Here we search 9 crystals that contain fluorine for one with a volume per atom of 17.46 Å³, accepting a deviation of 0.30 Å³. The calculations, made one candidate at a time, use PBE in the unnamed code.

Before we begin, we collect the known values of mean atomic mass for all candidates in a table.

| candidate | mean atomic mass (u) |
|---|---|
| Zr3F2 (I4/mmm) | 62.3 |
| Sc2SiF2 (P6_3/mmc) | 31.2 |
| LuHfF (P-6m2) | 124.2 |
| KHgF2 (P4/mmm) | 69.4 |
| Si3F2 (Fmmm) | 24.5 |
| MnPdBrF2 (P4/mmm) | 55.9 |
| LiF (P4_3) | 13.0 |
| LiF (zinc blende) | 13.0 |
| LiF (C2) | 13.0 |

It helps to know a trend seen in earlier results for crystals that contain fluorine: a higher mean atomic mass usually comes with a larger volume per atom. We rely on this trend when picking candidates.

We begin with LiF (zinc blende). Its volume per atom comes out as 10.39 Å³. The result lies below the target. We therefore turn to KHgF2, which has a higher mean atomic mass of 69.4 u, and obtain 19.83 Å³. From a straight line through the last two results we estimate a mean atomic mass of about 55.2 u. The best match among the remaining crystals is MnPdBrF2 (55.9 u), for which we find 19.22 Å³. Because this is too high, the next run is for Sc2SiF2, a crystal with a lower mean atomic mass (31.2 u). It yields 15.72 Å³. In summary, the search closes without a result. The results so far and the guiding rule point to a mean atomic mass between 31.2 u and 55.9 u, but no untried candidate lies in that range. Across four runs, the closest value was 15.72 Å³, obtained for Sc2SiF2.